To find which of 12 films with (110) faces reaches an ionisation energy of 7.16 eV to within 0.08 eV, candidates were calculated in turn using PBE as implemented in VASP.

The table below lists the candidates together with their band gap, taken from earlier calculations.

| candidate | crystal structure | film | band gap (eV) |
|---|---|---|---|
| CsRbSnBr6(110) | F-43m | 15.7 Å | 1.494 |
| CsRbPtCl6(110) | F-43m | 11.0 Å | 1.907 |
| Ga5Bi2Sb3(110) | – | 11 Å, Bi at the surface | 0.308 |
| InCuTe2(110) | I-42d | 4.5 Å | 0.925 |
| ZnBeSe2(110) | I-42d | 5.8 Å | 2.159 |
| GaN(110) | zinc blende | 6.4 Å | 1.511 |
| ZnSe(110) | zinc blende | 6.1 Å | 1.912 |
| CsKSnCl6(110) | F-43m | 7.4 Å | 2.768 |
| MgO(110) | rock salt | 22.5 Å | 2.115 |
| SnSeS(110) | Imma | 8.1 Å | 0.671 |
| Na2BrF(110) | P4/mmm | 11.2 Å | 4.427 |
| HgTe(110) | zinc blende | 7.1 Å | 0.699 |

In earlier results for films with (110) faces, the band gap and the ionisation energy mostly rise together, and this relation guided which candidate came next.

The search begins with GaN(110), which gives 5.77 eV. This is too low, so a crystal with a larger band gap is taken next: CsKSnCl6(110), with a band gap of 2.768 eV. It gives 7.18 eV. Its result meets the target of 7.16 eV within the tolerance, which identifies it as the crystal sought.